The question: which of 10 crystals of space group P3m1 has an elastic constant C11 of 296.32 GPa, within 8.00 GPa? The elastic constant C11 is calculated with SevenNet-l3i5 in SevenNet, for one candidate at a time.

Below is the volume per atom for each candidate. These values come from earlier calculations.

```
candidate   volume per atom (Å³)
AlCo2Ag2Bi                17.929
NbSiC2                    12.390
AlGa4InN6                 12.225
ZrWC                      14.590
Al2InAsP2                 23.370
Si3Sn4C                   25.047
MgZn2SnO4                 13.944
SiGeSn2                   28.286
GaBP2                     15.893
Al7Co4Ni3                 12.947
```

We use a rule from earlier results for crystals of space group P3m1. A larger volume per atom usually comes with a lower elastic constant C11. This guides the choice. Start with ZrWC. The calculated elastic constant C11 is 282.32 GPa. This is below the target. Next comes MgZn2SnO4, whose volume per atom is smaller: 13.944 Å³. It gives 134.23 GPa. This goes the wrong way. MgZn2SnO4 breaks the rule of thumb, which shows that the volume per atom alone does not decide. The search continues. A smaller volume per atom should bring the value up. So we try NbSiC2, at 12.390 Å³. The result is 291.32 GPa. The search ends here. This crystal is the one.